The mean nearest-neighbour distance of crystals of three elements: a search for a set value

We search among 11 crystals of three elements for one with a mean nearest-neighbour distance of 1.991 Å. A difference of 0.030 Å is allowed. Each candidate is calculated in turn with MACE-MPA-0 in MACE. The table gives the known mean atomic mass of each candidate.

```
candidate  structure  mean atomic mass (u)
FeCoNi6         Pmm2                  58.4
HfSiS         P4/nmm                  79.5
ZrTiSe4        P-4m2                  75.8
VMnP2         Pmn2_1                  42.0
ScGaO3           R-3                  32.5
FeNiPt2       P4/mmm                 126.2
SrPdAs      P6_3/mmc                  89.7
Si3N2O3       Cmc2_1                  20.0
TaNO          P2_1/c                  70.3
Hf6AgBi2       P-62m                 177.4
Si5Ge2C3          Cm                  32.2
```

Earlier results hold a useful hint for crystals of three elements. Those with a higher mean atomic mass tend to have a larger mean nearest-neighbour distance. So the mean atomic mass guides the search.

Our first choice is ZrTiSe4. The calculated mean nearest-neighbour distance is 2.636 Å. This is too high. So we pick a crystal with a lower mean atomic mass: Si3N2O3, with 20.0 u. It gives 1.751 Å. Linear estimate puts the mean atomic mass at about 35.1 u, so ScGaO3 (32.5 u) is next. It gives 1.989 Å. With this crystal the search is complete.